Matching a wanted band gap on the k-point mesh within crystals of space group Cmmm

Which of 13 crystals of space group Cmmm has a band gap on the k-point mesh of 0.77 eV, within 0.10 eV? I worked through them one at a time with PBE+U calculations in VASP. A gap below 0.1 eV counts as zero. For each candidate, the formation energy is known from earlier calculations and is shown below.

```
candidate,formation energy (eV/atom)
Sr4FeMoO8,-2.727
Rb2CrW5O18,-2.220
Eu2In16Pd2Pt5,-0.473
SrEuZr2O6,-3.699
La4CoCuO8,-3.074
Sm7Eu4Mg9Ni4,-0.137
MgTl2FeF6,-2.737
Cs2RbCrF7,-2.970
MnCo3O6,-1.399
Ba2Y2Fe4O11,-2.577
La4ZnCoO8,-3.109
NaV2F7,-3.145
Ba2La2Mn4O11,-2.809
```

For crystals of space group Cmmm, earlier results show that those with a higher formation energy mostly have a smaller band gap on the k-point mesh, so I used that to guide the choice.

The first candidate is Sr4FeMoO8, and its band gap on the k-point mesh comes out as 0.44 eV.

The value is too low, so La4ZnCoO8 is tried next for its lower formation energy of -3.109 eV/atom. It gives 1.08 eV.

Fitting a straight line to the last two results, the target should be at a formation energy of roughly -2.924 eV/atom. The closest remaining candidate is Cs2RbCrF7 (-2.970 eV/atom), which gives 0.73 eV.

That matches 0.77 eV, so this is the crystal I was after, found in three runs.